Which biaxial strain in the (110) plane brings the mean nearest-neighbour distance of HoAs (rock salt) to 2.882 Å? We accept results within 0.002 Å. Each run is done with VASP 6.6.1 at the PBEsol level. Only the settings -3, -1.5, 0, +1.5 and +3 % are available for runs.

We start at 0 %. The result is 2.863 Å. So far the result is too low. From physics, stretching a crystal usually moves its atoms apart. The next setting is chosen on the side this points to. +3 % gives 2.883 Å. Result: +3 % gives 2.883 Å, which meets the target.